The aim is to find, among 10 crystals of space group P-4m2, a crystal whose density equals 4.0 g/cm³ to within 0.3 g/cm³. Candidates are evaluated successively by r2SCAN calculations with VASP 6.6.1. The candidates and their known mean atomic mass are listed as follows.

```
candidate   mean atomic mass (u)
Hf2NiPtGe2                 126.0
AlIn3P4                     61.9
MgZn3O4                     35.6
InBP2                       46.9
B2SbP                       43.6
SiSn2Pb                    118.2
Si3SnO8                     27.6
In2SbN                      91.4
NbW7                       172.5
CdSnSb2                    118.7
```

As earlier results for crystals of space group P-4m2 show, candidates whose mean atomic mass is higher usually have a density that is higher as well. The search is steered by this trend. The initial candidate, In2SbN, returns a density of 6.3 g/cm³. With the result too high, AlIn3P4 is selected for its lower mean atomic mass (61.9 u). Its calculated value is 4.2 g/cm³. Accordingly, this is the crystal in question, and the search ends here.